The question here is which of 11 crystals of space group P4mm has a Fermi velocity of 2.871 ×10⁵ m/s, within 0.200 ×10⁵ m/s. The Fermi velocity is calculated with LAK in VASP, one candidate at a time. The structures used here are not relaxed with the same method. They were relaxed earlier with PBEsol. For all candidates the mean atomic mass is already known. It is listed here.

| candidate | mean atomic mass (u) |
|---|---|
| AlGaPdPt | 100 |
| TiNiIrRu | 100 |
| TiCuRuW | 99 |
| AlGaFePd | 65 |
| TiCuAgW | 101 |
| TiNiPtRu | 101 |
| TiVMnFe | 52 |
| TiCuPtW | 123 |
| TiCuIrW | 122 |
| Ta2CuRu | 132 |
| CuRuMo2 | 89 |

The choice is guided by what earlier results show for crystals of space group P4mm: where the mean atomic mass is higher, the Fermi velocity is mostly lower. For the first candidate, AlGaFePd, the Fermi velocity comes out as 6.382 ×10⁵ m/s. Since the result exceeds the target, the next choice is TiCuAgW, whose mean atomic mass of 101 u is higher. It yields 2.811 ×10⁵ m/s. This crystal is the one the search was for. It took two runs to find it.